**Matching a required formation energy within crystals that contain vanadium**

The task is to find, among 15 crystals that contain vanadium, one whose formation energy equals -0.867 eV/atom within 0.050 eV/atom. Each candidate is calculated in turn with UPET at the PET-OMat-S level. The table below lists the candidates together with their mean nearest-neighbour distance, as obtained in earlier calculations.

| candidate | mean nearest-neighbour distance (Å) |
|---|---|
| TaVC2 (R-3m) | 2.152 |
| Ta2VRu2N5 (P-6m2) | 2.112 |
| Ti2NbVSi4 (Pmm2) | 2.563 |
| TaV3N4 (R-3m) | 2.089 |
| ZrV2 (I4/mmm) | 2.663 |
| HfTaVN3 (P3m1) | 2.166 |
| HfTiNbVN4 (P2/m) | 2.177 |
| VPt2Si3 (Pmc2_1) | 2.448 |
| TaVGe4 (Pmc2_1) | 2.618 |
| V12Si2GeSn (Fm-3) | 2.396 |
| LiVS2 (C2/m) | 2.431 |
| V3Mn3Pb2 (P-6m2) | 2.530 |
| VW3 (Cmmm) | 2.677 |
| ScVAlC (P-6m2) | 2.313 |
| Zr3VN (Cmcm) | 2.382 |

In earlier results for crystals that contain vanadium, the mean nearest-neighbour distance and the formation energy mostly rise together: a larger mean nearest-neighbour distance is accompanied by a higher formation energy. The choice of candidates follows this trend.

The first candidate is HfTiNbVN4, and its formation energy comes out as -1.367 eV/atom.

Since the result is too low, a larger mean nearest-neighbour distance is required. The candidate V12Si2GeSn (2.396 Å) gives -0.323 eV/atom.

A straight line through the last two results puts the target at a mean nearest-neighbour distance of about 2.282 Å. Of the remaining candidates, ScVAlC comes nearest (2.313 Å) and gives -0.474 eV/atom.

On the basis of the results obtained and the rule by which the search was guided, the wanted crystal is expected to have a mean nearest-neighbour distance between 2.177 Å and 2.313 Å. No untried candidate falls within this range, and the search is therefore closed without a match. The closest result, -0.474 eV/atom, was obtained for ScVAlC.